**Maximum zone-centre phonon frequency without LO shift across crystals that contain indium: locating a target value**

To find a crystal with a maximum zone-centre phonon frequency without LO shift of 566.14 cm⁻¹ within 30.00 cm⁻¹ among 11 crystals that contain indium, candidates are calculated one after another with SevenNet-0 in SevenNet 0.13.0. The following table collects the volume per atom of each candidate from earlier calculations.

```
candidate	volume per atom (Å³)
InCuW2O8 (P2)	12.225
VIn2CS (P-6m2)	19.031
Al4GaInN6 (P3m1)	11.686
InAgO2 (R-3m)	15.427
AlGaInN3 (P3m1)	12.758
InAgSn2O6 (I-42m)	12.867
InAg2Au (P4/mmm)	18.934
NaGaInCuO4 (P3m1)	13.532
GaInBN3 (I4mm)	10.383
In2Ag3Au3Sn (P3m1)	23.725
GaIn2As2N (Imm2)	22.450
```

The choice is guided by earlier results for crystals that contain indium: in these, a larger volume per atom mostly comes with a lower maximum zone-centre phonon frequency without LO shift.

1. The search opens with AlGaInN3, at 709.32 cm⁻¹.
2. A value that is too high calls for a larger volume per atom, so InAgO2, whose volume per atom is 15.427 Å³, is calculated next, giving 545.43 cm⁻¹.

After two runs, InAgO2 gives 545.43 cm⁻¹ and meets the target.